## Search for the biaxial strain in its plane that gives SnSeS (single layer) the wanted band gap

Using VASP 6.6.1 with r2SCAN+rVV10, a series of runs for SnSeS (single layer) was made to locate the biaxial strain in its plane that gives a band gap of 1.358 eV to within 0.010 eV. Prior to computing the properties, each structure was relaxed with PBEsol. Runs are restricted to -1.6, -0.8, 0, +0.8 and +1.6 %.

Starting at 0 %, the calculation yields 1.260 eV. A second run at −1.6 % is needed, since the first value lies below the target and says nothing about the direction. It returns 1.144 eV. The linear estimate based on the last two runs is about +1.35 %. Running at the nearest available setting, +1.6 %, yields 1.363 eV. Since this is within the tolerance, no further runs are needed, and the search is complete after three runs.